Target: a minimum direct gap of 5.34 eV ± 0.01 eV for LuYAl2O6 (R32). The setting varied is pressure, and each run is a PBE calculation in VASP. The available settings are limited to 0, 1.5, 3 and 6 GPa.

A first calculation at 0 GPa returns 5.24 eV. An undershoot at the very first run, which used the outermost setting, leaves a single direction open. Moving one step in that direction, to 1.5 GPa, gives 5.29 eV. The last two runs, joined by a straight line, point to about 3.0 GPa. Taking the nearest available setting, 3 GPa, gives 5.31 eV. Drawing a straight line through the last two results puts the target near 5.3 GPa. At 6 GPa, the nearest setting available, the value is 5.34 eV. That lies close enough to 5.34 eV, and the search stops after four runs.

The following table sets out each of these runs in turn, from first to last.

| pressure (GPa) | minimum direct gap (eV) |
|---|---|
| 0 | 5.24 |
| 1.5 | 5.29 |
| 3 | 5.31 |
| 6 | 5.34 |